The task is to find the biaxial strain in the (100) plane at which the mean nearest-neighbour distance of Ti4Al3Mo (Cm) reaches 2.6741 Å, to within 0.0020 Å. Calculations with r2SCAN in VASP 6.6.1 are used to answer it. The settings that can be calculated are -3, -2, -1 and 0 %. Values in between cannot be run.

The first run, at 0 %, gives 2.7170 Å.
It is known that stretching a crystal usually moves its atoms apart. As the present value is too high, the next run uses -2 %, which returns 2.6951 Å.
The last step went the right way but not far enough, so the next run was at -3 %. It gives 2.6742 Å.
That is close enough to the target, and the search stops at this point.